For Na2O (antifluorite), the task is to locate the pressure that gives a minimum optical phonon frequency of 265.82 cm⁻¹, with a tolerance of 3.00 cm⁻¹. The runs are done with PBEsol in Quantum ESPRESSO. Runs exist for 0, 5, 10 and 15 GPa and for no other settings, so the question has to be answered on this grid.

At 0 GPa, the starting point, the result is 239.19 cm⁻¹. Since the first run, made at the end of the range, gave a value that was too low, every setting that could raise it lies on the same side. We take 5 GPa next and find 265.15 cm⁻¹. Since this lies within the tolerance, no further runs are needed. In total the search took two runs.